## Tuning the mean nearest-neighbour distance of HfWO4 (Pc) by varying the biaxial strain in the (001) plane

Which biaxial strain in the (001) plane brings the mean nearest-neighbour distance of HfWO4 (Pc) to 2.095 Å within 0.001 Å? MACE-MPA-0 runs in MACE decide it. Choice of setting is restricted to -0.5, 0, +0.5 and +1 %.

Beginning at 0 %: 2.099 Å. The result so far is too high, and stretching a crystal usually moves its atoms apart. -0.5 % is therefore next and gives 2.095 Å. That meets the target of 2.095 Å within tolerance after two runs. Search complete.